# Effective hole mass among crystals that contain sulfur

The question was which of 10 crystals that contain sulfur had an effective hole mass of 0.465 mₑ, within 0.010 mₑ. The effective hole mass was calculated for one candidate at a time with PBEsol+D3 in GPAW 26.7.0. Structural relaxation had been done beforehand with PBE+D3(BJ). The band gap of each candidate, known from earlier calculations, was as follows.

| candidate | band gap (eV) |
|---|---|
| Al4Se3S (P3m1) | 1.141 |
| Ga3SeS2 (C2/m) | 1.122 |
| Al4Te2SeS (P3m1) | 0.799 |
| Al8Se5S3 (P3m1) | 1.112 |
| GaInS2 (R3m) | 0.837 |
| GaIn3S4 (P3m1) | 0.673 |
| Ga4Te2SeS (P3m1) | 0.415 |
| GeS2 (P4_2/nmc) | 0.979 |
| Al2SeS (P-6m2) | 1.171 |
| GaS (P6_3/mmc) | 1.430 |

In earlier results for crystals that contain sulfur, those with a larger band gap tended to have a larger effective hole mass. Candidates were chosen with this in mind.

First, GaInS2 was taken, giving an effective hole mass of 0.273 mₑ.

A candidate with a larger band gap was needed because the result was too low. Al8Se5S3, with 1.112 eV, gave 0.472 mₑ.

As this crystal met the target of 0.465 mₑ, it was taken as the result of the search.